**Setting the pressure to obtain a given volume per atom for Na2AlBC2 (P-6m2)**

For Na2AlBC2 (P-6m2), we search for the pressure that gives a volume per atom of 12.157 Å³, within 0.040 Å³, using PBEsol as implemented in VASP. We compute this quantity only at 0, 2, 4 and 6 GPa.

A first calculation at 6 GPa gives 11.645 Å³.

Because pressure lowers the volume per atom and the present value is too low, we choose 2 GPa as the next setting. It gives 12.174 Å³.

With this value inside the tolerance around the target of 12.157 Å³, the search concludes.

An interpolation between the calculated points reaches 12.157 Å³ exactly at about 2.13 GPa.